At which pressure does the mean nearest-neighbour distance of SrSc2HfO6 (Imm2) come to 2.0177 Å, within 0.0020 Å? This was determined from PBEsol calculations in the unnamed code. Within this study, runs can be made at 0, 4, 8 and 16 GPa and at no other setting.

Our initial setting of 0 GPa gives 2.0625 Å.

At this stage the result was too high. It is known that pressure usually brings the atoms closer together, so 8 GPa was chosen next, giving 2.0387 Å.

Linear estimation from the last two results places the target near 15.1 GPa, so we ran 16 GPa, which yields 2.0181 Å.

Since this result is within the tolerance, no further runs were needed. In total, the search took three runs.

A full record of the runs, kept in the order of execution, is given in the table below.

| pressure (GPa) | mean nearest-neighbour distance (Å) |
|---|---|
| 0 | 2.0625 |
| 8 | 2.0387 |
| 16 | 2.0181 |